The target is an effective electron mass of 0.171 mₑ, with a tolerance of 0.030 mₑ, and the candidates are 14 crystals of space group R3m. Their effective electron mass is calculated one by one with r2SCAN+D3(BJ)-ATM in the unnamed plane-wave code.

The minimum direct gap of each candidate, known from earlier calculations, is listed in the table below.

| candidate | minimum direct gap (eV) |
|---|---|
| Zn3CdSiSnO8 | 1.8 |
| Al2GaIn2As5 | 0.7 |
| RbKNb2O6 | 2.8 |
| TiSiC2 | 1.7 |
| YSc2In2N5 | 2.1 |
| KLiNb2O6 | 3.0 |
| MoTeSe | 1.4 |
| GaIn4P5 | 0.9 |
| Zn5Se2S3 | 2.1 |
| Mg3CdSiSnO8 | 2.7 |
| Al2GaIn2N5 | 1.1 |
| GaInSe2 | 0.9 |
| ZrHf2TiO8 | 2.4 |
| Zr2AuIrSn2 | 1.6 |

Among crystals of space group R3m, earlier results show that those with a larger minimum direct gap mostly also have a larger effective electron mass. This trend guided the choice of candidates.

The first calculation is made for Mg3CdSiSnO8 and gives 0.326 mₑ.

With the result too high, ZrHf2TiO8 is chosen next for its smaller minimum direct gap of 2.4 eV. It gives 2.746 mₑ.

Against the rule of thumb, ZrHf2TiO8 lies further from the target than the previous candidate. Evidently the minimum direct gap is not all that counts, and further candidates are considered. Since the result lies above the target, the next candidate should have a smaller minimum direct gap. This is Al2GaIn2As5, with 0.7 eV, and its calculation gives 0.070 mₑ.

Since the result lies below the target, the next candidate should have a larger minimum direct gap. This is GaIn4P5, with 0.9 eV, and its calculation gives 0.104 mₑ.

A linear estimate from the two most recent results places the target near a minimum direct gap of 1.3 eV. Among the crystals left, MoTeSe, with 1.4 eV, is closest and yields 0.608 mₑ.

The value exceeds the target, and the search therefore moves to a smaller minimum direct gap. For Al2GaIn2N5, with a minimum direct gap of 1.1 eV, the result is 0.160 mₑ.

The result agrees with the target of 0.171 mₑ within the tolerance, and the search among the crystals ends here.